Which of 14 crystals of three elements had an elastic constant C11 of 194 GPa, within 20 GPa? To find out, we calculated the elastic constant C11 of one candidate at a time, using MACE-MPA-0 in MACE.

For each candidate, the volume per atom was available from earlier calculations, and we gathered these values into the table below.

| candidate | volume per atom (Å³) |
|---|---|
| Ge3SnPb2 (I-4m2) | 30.9 |
| MgCu5O6 (P3m1) | 11.7 |
| YNbSi4 (I4/mmm) | 18.8 |
| Zr2SiN3 (P-3m1) | 10.9 |
| CoCuPt (P6_3/mmc) | 13.3 |
| SrMgS2 (R-3m) | 22.5 |
| ThGeO4 (I4_1/amd) | 14.6 |
| NiPdBi2 (P-3m1) | 21.4 |
| GaInSe3 (R3c) | 24.6 |
| CdAg2Sn (P3m1) | 21.5 |
| Na6S5O (P3) | 22.7 |
| NbV3C4 (P4/mmm) | 9.7 |
| NbGeO4 (R-3m) | 10.6 |
| NbVC2 (P4/mmm) | 10.3 |

We used a trend seen in earlier results for crystals of three elements: those with a larger volume per atom mostly had a lower elastic constant C11. This guided which candidate we picked.

The search started with SrMgS2. The calculation gave 97 GPa. Since the value was too low, the next candidate needed a smaller volume per atom. We took YNbSi4 (18.8 Å³), which gave 157 GPa. A straight line through the last two results gave about 16.5 Å³ for the volume per atom we needed. The closest candidate still available was ThGeO4, at 14.6 Å³, and it gave 244 GPa. This search did not find a crystal, and it is worth seeing why it stopped. The results so far, read through the search rule, placed the wanted volume per atom between 14.6 Å³ and 18.8 Å³, and no untried candidate lay in that range. The closest one was YNbSi4, with 157 GPa. In total the search took three runs.